# Selecting from crystals that contain titanium by density of states near the Fermi level

Target density of states near the Fermi level 0.845 states/eV per atom, tolerance 0.020 states/eV per atom, among 11 crystals that contain titanium. Calculations one candidate at a time, PBEsol+SOC in FLEUR. Before these calculations, each structure was relaxed with PBEsol. The mean atomic mass is already known for each candidate:

| candidate | mean atomic mass (u) |
|---|---|
| TiN (rock salt) | 30.94 |
| Ti3Hg (Pm-3n) | 86.05 |
| Ti3Sb (Pm-3n) | 66.34 |
| TiVSi2 (P4/mmm) | 38.74 |
| TiVB2 (P4/mmm) | 30.11 |
| TiMo2 (I4/mmm) | 79.92 |
| TiB2 (P6/mmm) | 23.16 |
| TiW2 (I4/mmm) | 138.52 |
| TiVGe2 (P4/mmm) | 61.02 |
| Ti2RuMo (P4/mmm) | 73.19 |
| TiVC2 (P4/mmm) | 30.71 |

Among crystals that contain titanium, those with a higher mean atomic mass have mostly had a higher density of states near the Fermi level in earlier results. The choice follows this trend.

First run on TiMo2: 0.774 states/eV per atom. A higher mean atomic mass should raise the result. Candidate Ti3Hg (86.05 u) gives 0.829 states/eV per atom. This crystal is the one sought. Search complete.